Finding the biaxial strain in the (001) plane at which the minimum direct gap of LiGaSeS (I2_12_12_1) is 3.64 eV, within 0.01 eV, took several HSEsol calculations in the unnamed code, which I describe below. I should add that I can only run the calculations at -1.5, -0.75, 0, +0.75 and +1.5 % and at nothing in between.

To begin with I tried 0 %, which gave 3.69 eV. This was above the target, but with only one run I could not tell which direction to take, so I tried +1.5 % next and got 3.64 eV. Since this lies within the tolerance, the search was complete after two runs.